Question: at which biaxial strain in the (010) plane does the density of AlGaIn2As2P2 (Pm) reach 4.31 g/cm³, within 0.01 g/cm³? Answered with SevenNet-0 calculations in SevenNet 0.13.0. Only the settings 0, +1.2, +2.4 and +3.6 % are open for runs.

First run at +1.2 %: 4.44 g/cm³. The value so far is too high. Since stretching a crystal usually lowers its density, the next setting is +3.6 %, which gives 4.31 g/cm³. This meets the target within the tolerance, and no further runs are needed.